Among 10 crystals that contain antimony, we look for one whose maximum zone-centre phonon frequency without LO shift is 265 cm⁻¹, give or take 20 cm⁻¹, using PET-OMat-S in UPET to calculate one candidate after another. The table shows the volume per atom for every candidate, taken from earlier calculations.

| candidate | structure | volume per atom (Å³) |
|---|---|---|
| BiSbTe2Se | Imm2 | 32.053 |
| In4BSb5 | Cm | 32.094 |
| TaNbSb2 | Cm | 21.554 |
| B4SbAsP2 | R3m | 13.907 |
| Zr2Si3Sb | C2/m | 18.552 |
| Na3VSb2Cl2 | Fmm2 | 27.058 |
| ScGeSbSe4 | Cmme | 25.300 |
| AlSbN2 | Pmc2_1 | 16.828 |
| NaPbSb | P4/nmm | 34.633 |
| In5BSbAs4P | Pm | 27.142 |

The search is guided by earlier results for crystals that contain antimony, in which a larger volume per atom usually came with a lower maximum zone-centre phonon frequency without LO shift.

1. Calculated first, In5BSbAs4P yields a maximum zone-centre phonon frequency without LO shift of 557 cm⁻¹.
2. The result is too high. Aiming lower, we pick a candidate with a larger volume per atom, namely NaPbSb with 34.633 Å³, and obtain 142 cm⁻¹.
3. A linear estimate from the last two results points to a volume per atom near 32.413 Å³. The closest remaining candidate is In4BSb5, with 32.094 Å³, and its result is 508 cm⁻¹.

NaPbSb gave the closest result, 142 cm⁻¹, but it does not settle the question. The runs so far and the rule guiding the search suggest that the crystal in question would have a volume per atom from 32.094 Å³ to 34.633 Å³. No untried candidate falls within those bounds, so the search ends here without a hit.